**Looking through crystals of space group F-43m for a suitable maximum atomic spin moment**

The question here is which of 12 crystals of space group F-43m has a maximum atomic spin moment of 3.35 μB, within 0.20 μB. The maximum atomic spin moment is calculated one candidate at a time with PBEsol in VASP 6.6.1. For each candidate, the volume per atom has been calculated before, and the values are given in the table below.

| candidate | volume per atom (Å³) |
|---|---|
| SrMgZrVO6 | 12.198 |
| ZrHfFe4 | 13.650 |
| MnAl4HgSe8 | 22.113 |
| Fe2PtPb | 15.407 |
| MnAlFeAu | 13.447 |
| SrZrVPbO6 | 12.644 |
| Co4WMo | 11.590 |
| CoNi2Mo | 11.472 |
| EuCdHgPd | 21.537 |
| MgTi4MnO8 | 10.747 |
| MnFeCoSn | 12.713 |
| MnAgPtPb | 17.752 |

Earlier results for crystals of space group F-43m show that those with a larger volume per atom mostly also have a larger maximum atomic spin moment. This was used to guide the choice of candidates.

For the first candidate, ZrHfFe4, the calculated maximum atomic spin moment is 1.70 μB. This is too low, so the next candidate has a larger volume per atom: MnAgPtPb, with 17.752 Å³. It gives 3.94 μB. A linear estimate points to a volume per atom of about 16.672 Å³. Among the remaining crystals, Fe2PtPb is closest (15.407 Å³). For it, 2.88 μB is found. At this point the search has to end. The results so far, read together with the rule we followed, point to a volume per atom somewhere between 15.407 Å³ and 17.752 Å³, but there is no candidate left to try in that interval. Of the three runs, the one for Fe2PtPb came nearest, giving 2.88 μB.